This section records a search among 11 films with (100) faces for one with a minimum direct gap of 0.990 eV, with a tolerance of 0.070 eV. Candidates are calculated one after another with PBEsol using Quantum ESPRESSO. Previous calculations give the mean nearest-neighbour distance for each of the candidates. These values are set out in the table that follows.

| candidate | crystal structure | film | mean nearest-neighbour distance (Å) |
|---|---|---|---|
| HfMoO5(100) | Pmn2_1 | 5.7 Å | 1.8260 |
| Cs2S3(100) | Cmc2_1 | 7.6 Å | 2.5861 |
| Sc2O3(100) | C2/m | 17.2 Å | 2.0543 |
| HfSnO4(100) | Cmmm | 6.8 Å | 1.9992 |
| Pb5TeSe2S2(100) | I4mm | 4.3 Å | 2.8010 |
| AlIn2As3(100) | I-4m2 | 8.4 Å | 2.5379 |
| SiGeO4(100) | Cmmm | 9.1 Å | 1.7686 |
| Cd2Hg3Te3Se2(100) | Imm2 | 9.0 Å | 2.6758 |
| SiO2(100) | P2_1 | 13.1 Å | 1.5895 |
| InCd2CuS4(100) | I-42m | 11.3 Å | 2.3664 |
| YSc4N5(100) | C2/m | 18.6 Å | 2.1568 |

Previous work on films with (100) faces shows that a larger mean nearest-neighbour distance usually goes with a smaller minimum direct gap. Within films with (100) faces, this serves as a guide when choosing which candidate to calculate.

The first candidate is HfMoO5(100), with a minimum direct gap of 2.375 eV. This is too high, so the next candidate has a larger mean nearest-neighbour distance: InCd2CuS4(100), with 2.3664 Å. It gives 1.008 eV. This is the crystal sought, as its value is close enough to 0.990 eV.